This section determines, by WC calculations in SIESTA, the biaxial strain in the (0001) plane that brings the in-plane stress of Cs2TiF6 (P-3m1) to 0.44 GPa within 0.09 GPa. Runs can be performed at -1.5, -0.75, +0.75 and +1.5 %, and at no other setting.

Run 1: at +1.5 %, result 0.86 GPa. It is known that more stretching needs more tensile stress. With the present value too high, the next run uses +0.75 % and gives 0.46 GPa. With this result the target of 0.44 GPa is reached within the tolerance, and the search stops.